We calculate the longitudinal speed of sound of 8 crystals of three elements one by one with PET-OMat-S in UPET until one reaches 5.64 km/s within 0.10 km/s.

The mean atomic mass of each candidate is already known and appears in the following table.

| candidate | structure | mean atomic mass (u) |
|---|---|---|
| TiVO4 | Pc | 27.13 |
| Al3RhN | Pm-3m | 39.57 |
| V3CrTe6 | R-3 | 97.04 |
| Al4BiSb3 | Cm | 85.27 |
| Ti3TaMn4 | Fmmm | 68.04 |
| NbVP2 | Imm2 | 51.45 |
| AlGaS3 | R3c | 38.58 |
| Ga6AsP5 | C222 | 54.01 |

For crystals of three elements, earlier results link a higher mean atomic mass to a mostly lower longitudinal speed of sound, and the search relies on this link.

We begin with Al4BiSb3, which gives 4.16 km/s. This is too low, so we turn to a crystal with a lower mean atomic mass: Ti3TaMn4, with 68.04 u, which gives 5.68 km/s. This crystal is the one the search looks for, so it ends here.